# Finding the strain along [0001] under uniaxial stress that gives Y4CdAs4S (R3m) the wanted volume per atom

Using PET-OMat-S in UPET, we look for the strain along [0001] under uniaxial stress at which Y4CdAs4S (R3m) reaches a volume per atom of 32.75 Å³, allowing 0.01 Å³ either way. Runs can only be done at the following settings: -1, 0, +1 and +2 %.

Starting at 0 %, we get 32.67 Å³. So far the result is too low. The physics helps here: stretching a crystal usually gives it more volume. Following that, we go to +1 %, which gives 32.72 Å³. A linear estimate based on the last two runs lands at about +1.6 %. The run at the nearest setting, +2 %, gives 32.76 Å³. This is close enough to the target of 32.75 Å³, which ends the search after three runs.